## Screening of crystals with the rock-salt structure by transverse speed of sound

The task is to find which of 8 crystals with the rock-salt structure has a transverse speed of sound of 2.541 km/s, within 0.100 km/s. The transverse speed of sound is calculated for one candidate at a time with rSCAN in VASP 6.6.1. For each candidate, the mean nearest-neighbour distance is available from earlier work and is summarised here.

| candidate | mean nearest-neighbour distance (Å) |
|---|---|
| TiN | 2.115 |
| BaTe | 3.544 |
| BaO | 2.768 |
| ZrN | 2.291 |
| MgO | 2.093 |
| HfN | 2.254 |
| CaO | 2.398 |
| BaS | 3.222 |

In earlier work on crystals with the rock-salt structure, crystals with a larger mean nearest-neighbour distance have mostly shown a lower transverse speed of sound. The next candidate is chosen with this in mind.

The first calculation, for MgO, yielded 6.196 km/s. The value lies above the target. The next calculation was for BaS, which has a larger mean nearest-neighbour distance (3.222 Å), and the result was 2.510 km/s. This identifies the crystal in question, and no further candidates were examined.